Search over pressure for CdPbS2 (P3m1): the lattice parameter c should come to 7.71 Å within 0.01 Å. Calculations: PBE, VASP. Only the settings 0, 1.5, 3 and 4.5 GPa are open for runs.

At 0 GPa the calculation gives 7.83 Å. The value so far is too high. Since pressure usually shortens the lattice parameters, the next setting is 3 GPa, which gives 7.73 Å. Still short of the target. Going further, to 4.5 GPa, gives 7.71 Å. This meets the target within the tolerance, and no further runs are needed.